For SiGe2Sn (Cm), the strain along [100] under uniaxial stress is varied until the transverse strain is within 0.05 % of 0.30 %. All runs use PBE in the unnamed plane-wave code. The permitted settings are -3, -1.5, +1.5 and +3 %. No other values can be requested.

A first calculation at -3 % gives 0.61 %.
-1.5 % is chosen next. The value so far is too high, and a crystal that is stretched in one direction usually shrinks across it. The run with -1.5 % gives 0.29 %.
This is within the tolerance, and the search ends.
The interpolated setting for exactly 0.30 % is about -1.55 %.